# Target effective hole mass: a search among crystals that contain silicon

The aim is to find, among 10 crystals that contain silicon, one with an effective hole mass of 1.36 mₑ within 0.06 mₑ. Candidates are calculated one by one using AM05 in VASP 6.6.1.

For reference, the table below lists the minimum direct gap of every candidate, taken from earlier calculations.

| candidate | structure | minimum direct gap (eV) |
|---|---|---|
| HfSiO4 | Cmmm | 1.83 |
| TiSiGe2O8 | Cmmm | 1.72 |
| Si5Ge6Sn | C2 | 0.53 |
| Si10GeSn | Cm | 0.77 |
| HfSiGe2O8 | Cmmm | 2.20 |
| ZrSiC2 | R3m | 0.98 |
| SiC | zinc blende | 4.45 |
| HfSiC2 | P3m1 | 1.35 |
| Si2GeSnO8 | Pmmm | 2.27 |
| Si5Ge | Pmma | 0.61 |

Earlier results for crystals that contain silicon show that those with a larger minimum direct gap mostly have a larger effective hole mass, and this guides the choice of the next candidate.

The calculation for Si5Ge6Sn, the first candidate, yields an effective hole mass of 0.12 mₑ. Too low. The next choice is Si2GeSnO8, whose minimum direct gap of 2.27 eV is larger, and it yields 1.36 mₑ. This crystal meets the target of 1.36 mₑ, which concludes the search after two runs.